The aim here is to find the biaxial strain in the (001) plane that gives ZrSi2GeO8 (C2/m) a minimum direct gap of 5.540 eV, within 0.020 eV. All runs use GLLB-SC, in GPAW. Before these calculations, the structures were relaxed with r2SCAN. Runs are available only at 0, +0.8, +1.6 and +2.4 %.

The search starts at 0 %. This gives 5.883 eV. Too high a result at the end of the range leaves only one direction open. The first run gave such a result. The next run therefore uses +1.6 %. It yields 5.656 eV. A straight line through the last two points crosses the target at about +2.42 %. The run at +2.4 %, the nearest setting, gives 5.530 eV. This lies close enough to the target of 5.540 eV. The search stops after three runs.